### Finding the biaxial strain in the (0001) plane that gives Li2TaAsO6 (R3) a chosen volume per atom

We want the biaxial strain in the (0001) plane at which Li2TaAsO6 (R3) has a volume per atom of 9.661 Å³, within 0.020 Å³. To find it, runs are made with PBE in the unnamed code. A run may be requested at -1.2, 0, +1.2 and +2.4 %, but not at any other setting.

The search starts at 0 %. The result there is 9.823 Å³.

So far the result is too high. Given that stretching a crystal usually gives it more volume, the setting on the side indicated is -1.2 %, and it yields 9.663 Å³. That is close enough to the target to count, and the search ends here.